For ZrTi9Ge6 (Amm2), we want the pressure at which its lattice parameter b equals 13.2610 Å within 0.0100 Å. Runs with r2SCAN in GPAW 26.7.0 settle this. The settings available for the runs were 0, 3, 6 and 9 GPa, and no others.

We start at 0 GPa, which gives 13.3358 Å.

The value so far is too high. Since pressure usually shortens the lattice parameters, the next setting should lie on the side that corrects this, so we try 6 GPa, which gives 13.1824 Å.

Drawing a straight line through the last two results, we expect the target at about 2.9 GPa. The nearest setting we can use is 3 GPa. It gives 13.2560 Å.

The result is within the tolerance, so the search is complete after three runs in total.